## LaScSi2O7 (C2): finding the pressure that gives the wanted minimum direct gap

We calculate the minimum direct gap of LaScSi2O7 (C2) with PBE in GPAW at several values of the pressure, and stop when it reaches 4.979 eV within 0.020 eV. At present the workflow accepts just the settings 0, 4, 8, 12 and 16 GPa.

The first run, at 0 GPa, gives 4.792 eV. At the outermost setting the first run gives a value that is too low. The remaining candidates all lie on one side, and the next run, with 8 GPa, gives 5.158 eV. By a linear estimate, the target lies at about 4.1 GPa. The run at 4 GPa, the nearest available setting, gives 4.989 eV. This lies within the tolerance, and the search closes after three runs.